Which of 15 crystals of space group I-42d has a band gap of 5.119 eV, within 0.200 eV? The band gap is calculated with HISS in the unnamed plane-wave code, one candidate at a time. The crystal structures were relaxed beforehand with r2SCAN.

The following table gives the known mean atomic mass for each candidate.

```
candidate  mean atomic mass (u)
LiGaS2                     35.2
GaCuSe2                    72.8
CuPN2                      30.6
GaAuSe2                   106.2
LiYS2                      40.0
AlCuS2                     38.7
CdGeP2                     61.7
ZnGeAs2                    72.0
GaAgSe2                    83.9
LiGaSe2                    58.7
BeGeAs2                    57.9
CdGeAs2                    83.7
CdSiP2                     50.6
LiAlS2                     24.5
LiInS2                     46.5
```

In crystals of space group I-42d, as earlier results show, the band gap is mostly smaller where the mean atomic mass is higher. This points to which candidate to take.

The search starts with AlCuS2, which gives 3.628 eV. To bring the value up, we pick a crystal whose mean atomic mass is lower: LiAlS2, at 24.5 u. The result is 5.014 eV. This is the crystal we were looking for, so the search ends here.